**Searching over the biaxial strain in the (11-20) plane for a wanted volume per atom of ZrBeSi (P6_3/mmc)**

Our goal is a volume per atom of 13.81 Å³ for ZrBeSi (P6_3/mmc), within 0.03 Å³, and the setting we can change is the biaxial strain in the (11-20) plane. We find it by running PBEsol calculations in GPAW 26.7.0. To answer this, we work with a short list of settings: -3, -2, -1 and 0 %. No other settings can be used for the runs.

Our first calculation is at 0 %, and the result is 14.26 Å³. The value so far is too high. We know that stretching a crystal usually gives it more volume, so the next setting should lie on the side this points to. We try -1 %, which gives 14.04 Å³. If we draw a straight line through the last two results, it meets the target at roughly -2.0 %. We take the closest available setting, -2 %, and get 13.82 Å³. We have reached 13.81 Å³ within the tolerance, and the search ends here.